The aim is to identify the strain along [1-100] under uniaxial stress for which the density of HfAl (WC type) equals 8.866 g/cm³ to within 0.004 g/cm³. This is addressed by calculations with SIESTA at the vdW-DF-cx level. The set of settings for which runs are possible is limited to -2, -1, 0, +1 and +2 %.

The first calculation, at 0 %, gives 8.854 g/cm³. Because stretching a crystal usually lowers its density, and the current value is too low, the search was moved to -2 %. There, 8.887 g/cm³ was obtained. The last two runs define a straight line that meets the target near -0.7 %. The closest setting that can be used is -1 %, which gives 8.868 g/cm³. This is within the tolerance of the target, 8.866 g/cm³, and the search was ended after three runs.